**Finding the strain along [100] under uniaxial stress that gives Cu3AgO2 (Cmce) a chosen transverse strain**

The aim is to find the strain along [100] under uniaxial stress at which Cu3AgO2 (Cmce) has a transverse strain of 0.447 %, within 0.080 %. Each run is a PBEsol calculation in VASP 6.6.1. Only -2, -1, +1 and +2 % are possible as settings for the runs.

The first run, at −2 %, gives 0.830 %. So far the result is too high. It is known that a crystal that is stretched in one direction usually shrinks across it. This points to −1 % as the next setting, which gives 0.412 %. This is within the tolerance, and the search ends after two runs.